To find out at which strain along [001] under uniaxial stress the volume per atom of Zn2TeSe (P-4m2) equals 25.01 Å³ within 0.01 Å³, a series of PBEsol runs was made in GPAW 26.7.0. Runs exist for 0, +1, +2 and +3 % and for no other settings.

The search begins at 0 %, with a result of 24.97 Å³.
The value so far is too low. Since stretching a crystal usually gives it more volume, the next setting to try is +2 %, which gives 25.10 Å³.
A linear estimate from the last two runs points to about +0.6 %. We use +1 %, the closest setting available, and get 25.04 Å³.
Neither 0 % nor +1 % gives a result within the tolerance, although the target of 25.01 Å³ lies between them and no setting sits in between. The best available is +1 %, which gives 25.04 Å³. Drawing a straight line between the two results, the target would be reached at roughly +0.6 %.

Here are all the runs described above, in the order they were made.

| strain (%) | volume per atom (Å³) |
|---|---|
| 0 | 24.97 |
| 2 | 25.10 |
| 1 | 25.04 |